This section searches 10 crystals that contain antimony for an effective electron mass of 0.354 mₑ, within 0.030 mₑ. Calculations are done individually with the unnamed code, using PBEsol.

Values of band gap for each candidate, from earlier calculations, are listed below.

| candidate | band gap (eV) |
|---|---|
| AlGa2Sb2As (Imm2) | 0.5 |
| SrBiSbO6 (P312) | 1.8 |
| K2AgSbCl6 (Fm-3m) | 1.1 |
| Al3Ga2InSb6 (Pm) | 0.5 |
| YBiSbBrO4 (I4/mmm) | 0.9 |
| NbSbS4 (I-4) | 0.5 |
| RbSbF6 (R-3) | 5.1 |
| Al3SbAsP (Cm) | 0.8 |
| Li2NbSbO6 (R-3) | 2.9 |
| ZnCdSb2O7 (Imma) | 0.8 |

Among crystals that contain antimony, a larger band gap has mostly been found together with a larger effective electron mass in earlier results. This trend is used to select candidates.

1. The search starts with AlGa2Sb2As, which gives 0.040 mₑ.
2. Below target. Next is Li2NbSbO6, with a larger band gap (2.9 eV). Result: 0.726 mₑ.
3. Fitting a straight line to the last two points, the target corresponds to a band gap near 1.6 eV. SrBiSbO6, at 1.8 eV, is the nearest candidate left and yields 0.430 mₑ.
4. A straight line through the last two results puts the target at a band gap of about 1.5 eV. Of the remaining candidates, K2AgSbCl6 comes nearest (1.1 eV), and it gives 0.350 mₑ.

K2AgSbCl6 meets the target with 0.350 mₑ, after four runs.